The task is to find which of 12 crystals of space group C2/m has a Debye temperature of 532 K, give or take 20 K. Each candidate is calculated in turn with PET-OMAD-S, using UPET.

Here is the mean nearest-neighbour distance for each candidate, as found in earlier calculations.

```
candidate      mean nearest-neighbour distance (Å)
ZnIn                                        2.8517
VW2Si4Ge2                                   2.5790
Ge4TeSe2S                                   2.7597
Sc4GaN5                                     2.1955
Ta2NbC3                                     2.2097
SiGe2                                       2.3825
GeSn3Se2S6                                  2.5150
TiSn3Te2Se2S4                               2.5770
SrCaCd4As4                                  2.7671
Hf3TiNb2N6                                  2.1711
YAlInN3                                     2.1450
Be3Cu                                       2.2156
```

Among crystals of space group C2/m, a larger mean nearest-neighbour distance has mostly gone together with a lower Debye temperature in earlier results, and the search makes use of this.

Starting with Ge4TeSe2S, we find a Debye temperature of 284 K. Since the value falls short, the search moves to SiGe2, whose mean nearest-neighbour distance of 2.3825 Å is smaller. It gives 372 K. This is too low, so the next candidate should have a smaller mean nearest-neighbour distance: Hf3TiNb2N6, with 2.1711 Å. It gives 549 K. This result is within the tolerance, and so this crystal is the answer to the search.